Candidates are drawn from 9 films with (110) faces, and for each in turn the ionisation energy is calculated with HSE06@PBE in GPAW 26.7.0. The aim is a value of 4.765 eV, within 0.100 eV. Before these calculations, the structures were relaxed with PBE.

Values of the band gap from earlier calculations are given for each candidate in the table below.

| candidate | crystal structure | film | band gap (eV) |
|---|---|---|---|
| ZrHfO4(110) | I4_1/a | 3.6 Å | 5.6 |
| AlP(110) | zinc blende | 17.5 Å | 1.9 |
| Pb2SeS(110) | P4mm | 18.4 Å | 1.4 |
| Si2N2O(110) | Cmc2_1 | 4.7 Å | 4.8 |
| AgGaS2(110) | I-42d | 6.1 Å | 2.9 |
| InSb(110) | – | 12 Å, Sb at the surface | 0.9 |
| Na2BrF(110) | P4/mmm | 5.6 Å | 6.2 |
| HfO2(110) | I4_1/amd | 4.2 Å | 4.4 |
| Hg3TeSe2(110) | – | 7 Å, Se at the surface | 1.0 |

In earlier results for films with (110) faces, those with a larger band gap have mostly shown a higher ionisation energy. The search makes use of this.

The search begins with ZrHfO4(110), which gives 7.387 eV. The value lies above the target, so Hg3TeSe2(110), whose band gap of 1.0 eV is smaller, is calculated next, giving 5.800 eV. With the result above the target, InSb(110) follows, having a band gap of 0.9 eV, which is smaller. Its result is 4.800 eV. With the target of 4.765 eV met within the tolerance, the search ends here, after three runs, with this crystal.